At which biaxial strain in the (0001) plane does the density of CdHgS2 (P3m1) reach 5.807 g/cm³, within 0.010 g/cm³? We answer this with PET-OMat-S calculations in UPET 0.3.1. We pick the answer from -1.2, 0, +1.2 and +2.4 %, because those are the only settings we can run.

At 0 %, the first calculation yields 5.888 g/cm³.

With the value too high, we turn to +2.4 %, because stretching a crystal usually lowers its density. This run gives 5.725 g/cm³.

From the last two runs, a linear estimate gives about +1.2 %. The nearest setting we can use is +1.2 %, and it gives 5.807 g/cm³.

The result falls within the tolerance, and we stop after three runs.

The following table collects the runs described above in the order in which they were carried out.

| strain (%) | density (g/cm³) |
|---|---|
| 0 | 5.888 |
| 2.4 | 5.725 |
| 1.2 | 5.807 |